Which pressure gives Ta2Nb3N5 (R-3m) the density we want

At what pressure does the density of Ta2Nb3N5 (R-3m) come to 11.35 g/cm³ (within 0.03 g/cm³)? To find out, we ran PBEsol calculations in CP2K. The available settings are 0, 5, 10 and 20 GPa, and no others can be run.

At 0 GPa, the first calculation gives 11.25 g/cm³. We know that pressure raises the density. With the current value too low, that points toward 10 GPa, which comes out at 11.57 g/cm³.

A linear estimate from the last two runs gives about 3.1 GPa. The nearest setting we can use is 5 GPa, and it gives 11.42 g/cm³. This search finishes without a setting inside the tolerance. The closest result is 11.42 g/cm³, from 5 GPa. The target of 11.35 g/cm³ falls between the results of the neighbouring settings 0 GPa and 5 GPa, and a straight-line estimate places it near 2.9 GPa.